### Search among crystals of space group R3 for a wanted formation energy

This search went through 12 crystals of space group R3 to find one with a formation energy of −1.145 eV/atom, within 0.100 eV/atom, with the formation energy obtained for each candidate in turn from LDA calculations in CP2K 2026.2. Earlier calculations had given the volume per atom for every candidate. The values were as follows.

```
candidate,volume per atom (Å³)
Si13Sn,20.33
Mg2TiSnO6,10.53
Zr6CN3,14.03
ZrMn2SnO6,11.40
ZrMn2PbO6,11.33
Sc2AlGaS6,18.68
Sc2GaInO6,11.15
ScAlSnPbO6,11.56
ScAlGa2O6,9.68
Ge7Sn,21.24
Mg5ZnO6,11.70
Sc2AlGaO6,9.92
```

The choice of the next candidate followed earlier results for crystals of space group R3, in which a larger volume per atom was mostly accompanied by a higher formation energy.

1. We started with Ge7Sn, which gave 0.140 eV/atom.
2. That was too high, so a crystal with a smaller volume per atom came next: Zr6CN3, whose volume per atom was 14.03 Å³. It gave −1.561 eV/atom.
3. Since the value was too low, the next candidate had a larger volume per atom. This was Sc2AlGaS6, with a volume per atom of 18.68 Å³, and it gave −1.505 eV/atom.
4. That was too low, so a crystal with a larger volume per atom came next: Si13Sn, whose volume per atom was 20.33 Å³. It gave 0.030 eV/atom.

The search was closed after four runs without a result. Judging by the computed values and the rule used to choose candidates, the wanted volume per atom lay between 18.68 Å³ and 20.33 Å³. None of the untried candidates had a volume per atom in that interval. Sc2AlGaS6's value of −1.505 eV/atom was the closest one reached.